# Al4GaInN6 (P3m1): finding the pressure that gives the wanted mean nearest-neighbour distance

We want the mean nearest-neighbour distance of Al4GaInN6 (P3m1) to be 1.892 Å, give or take 0.001 Å. The setting we change is the pressure. Each run is a PBEsol calculation in VASP 6.6.1. Only a fixed set of settings can be run: 0, 2.5, 5, 7.5 and 10 GPa.

First run: at 0 GPa, we get 1.914 Å. With the value too high, we look to what we know: pressure usually brings the atoms closer together. This points to 5 GPa, which gives 1.899 Å. Draw a straight line through the last two results. It hits the target near 7.3 GPa. We run at 7.5 GPa, the closest setting we have, and get 1.892 Å. That falls within the tolerance. We are done after three runs.